For NiRu (R-3m), the biaxial strain in the (0001) plane giving a density of 10.487 g/cm³ (within 0.030 g/cm³) is determined by a series of r2SCAN runs in VASP. Calculations are available for 0, +1.2, +2.4 and +3.6 % only.

Starting at 0 %, a value of 10.831 g/cm³ is obtained. So far the value is too high. +1.2 % is tried next, since stretching a crystal usually lowers its density. It gives 10.649 g/cm³. From the last two runs, a straight line suggests about +2.3 %. The closest setting available is +2.4 %, which yields 10.473 g/cm³. The target of 10.487 g/cm³ is met within the tolerance, and the search is stopped.